Finding the biaxial strain in the (110) plane that gives BaSrHfTiO6 (I-4) a chosen strain normal to the plane

Here we look for the biaxial strain in the (110) plane at which the strain normal to the plane of BaSrHfTiO6 (I-4) equals -1.229 %, within 0.100 %, based on PET-MAD-S 1.6 calculations in UPET 0.3.1. Runs are available only at the following settings: -2, -1, +1 and +2 %.

At -2 %, the starting point, the result is 1.205 %. The value so far is too high. Since a crystal that is stretched in a plane usually gets thinner across it, the next setting to try is +1 %, and it gives -0.589 %.

A straight line through the last two runs reaches the target at about +2.1 %. The nearest available setting is +2 %, which gives -1.191 %. That is within the tolerance, so the search ends here.